**Finding the biaxial strain in the (001) plane that gives Si8Ge7C (F-43m) a target volume per atom**

Target: a volume per atom of 19.26 Å³ ± 0.03 Å³ for Si8Ge7C (F-43m). The setting varied is biaxial strain in the (001) plane, and each run is an LDA calculation in CP2K 2026.2. The available settings are limited to -1, 0, +1 and +2 %.

Starting at 0 %, the value obtained is 19.03 Å³. It is known that stretching a crystal usually gives it more volume. As the value at this point was too low, +1 % was chosen next and returned 19.26 Å³. This is within the tolerance of the target, so the search ends here.